**Screening crystals that contain tantalum for a specified density of states near the Fermi level**

Among 15 crystals that contain tantalum, one is sought whose density of states near the Fermi level lies within 0.010 states/eV per atom of 0.434 states/eV per atom. Each candidate is calculated in turn with optB88-vdW in CP2K 2026.2. Earlier calculations give the following values of volume per atom for the candidates.

```
candidate          volume per atom (Å³)
TaNbC2 (P-6m2)                    11.28
ZrTa3Al2C2 (P3m1)                 15.05
HfTaCN (R3m)                      11.40
TaSe2 (CdI2 type)                 22.80
TiTaSi (P4/nmm)                   16.71
TaCr2WP4 (Amm2)                   14.00
TaMo3As4 (P-6m2)                  17.06
Ta2NbMoC4 (R3m)                   11.00
ZrTa2N3 (P-3m1)                   11.16
TaPtTe4 (P2/m)                    29.24
ZrTaSi2Ge2 (C2)                   16.83
TaSi (rock salt)                  17.17
TaVC2 (P4/mmm)                    10.26
TaSeS (R3m)                       21.25
TaPt2S6 (C2/m)                    19.63
```

Within crystals that contain tantalum, the volume per atom and the density of states near the Fermi level have so far tended to rise together, those with a larger volume per atom mostly having a higher density of states near the Fermi level. This informs the selection. The first candidate is TaSi, and its density of states near the Fermi level comes out at 0.584 states/eV per atom. Since the value lies above the target, HfTaCN is chosen for its smaller volume per atom of 11.40 Å³. Its result is 0.297 states/eV per atom. Estimate (straight line through the last two results): volume per atom about 14.15 Å³. Nearest remaining: TaCr2WP4 (14.00 Å³). Result: 0.435 states/eV per atom. This is the crystal that was sought, and the search ends.